### Finding the strain along [001] under uniaxial stress that gives Fe (I4/mmm) a chosen maximum atomic spin moment

This search asks which strain along [001] under uniaxial stress gives Fe (I4/mmm) a maximum atomic spin moment of 1.473 μB, with a tolerance of 0.009 μB. The answer comes from a series of calculations with PBE in GPAW 26.7.0. Only -1.2, 0, +1.2 and +2.4 % are available as settings for the runs, and any answer must be chosen from among them.

To get started, we calculate at 0 % and obtain 1.541 μB. That lies above the target, and one run alone cannot tell us the direction. A second run at +2.4 % gives 1.654 μB.

From a linear estimate based on the latest two runs, the target should be reached at about -1.4 %. We choose -1.2 % as the nearest setting and obtain 1.479 μB. That result is close enough to the target, 1.473 μB, and the search ends after three runs.